To find out at which biaxial strain in the (010) plane the minimum optical phonon frequency of WMo (Cmmm) equals 129.6 cm⁻¹ to within 2.0 cm⁻¹, a series of PBE calculations was run in VASP 6.6.1. Only the settings -2, -1, 0, +1 and +2 % were available for the runs.

Starting at +2 %, the calculation returns 120.6 cm⁻¹. A value below the target was obtained in the first run, which used a setting at one end of the range. The search is therefore continued on the one remaining side, with 0 %. The result is 138.3 cm⁻¹. The last two runs give a straight line that meets the target at roughly +1.0 %, and the run at the closest available setting, +1 %, gives 129.4 cm⁻¹. Since this result lies within the tolerance, the search was complete after three runs.

To give a complete picture, the runs are set out below in the same order in which they were made.

| strain (%) | min. optical phonon at Γ (cm⁻¹) |
|---|---|
| 2 | 120.6 |
| 0 | 138.3 |
| 1 | 129.4 |